Finding the strain along [1-100] under uniaxial stress that gives CrN (P6_3/mmc) a chosen mean nearest-neighbour distance

In this example we want to find the strain along [1-100] under uniaxial stress at which the mean nearest-neighbour distance of CrN (P6_3/mmc) comes to 1.9922 Å, within 0.0010 Å. We answer this with calculations using PBEsol in Quantum ESPRESSO. Only -3, -2, -1 and 0 % are available as settings for the runs, and any answer must be chosen from among them.

Our first calculation, at -1 %, yields 1.9834 Å. With a value that is too low, we can use what physics tells us to pick the next setting. In this case stretching a crystal usually moves its atoms apart, which points toward 0 %, and that setting gives 1.9922 Å. The result lies within the tolerance, which means the search is finished. Reaching 1.9922 Å took two runs.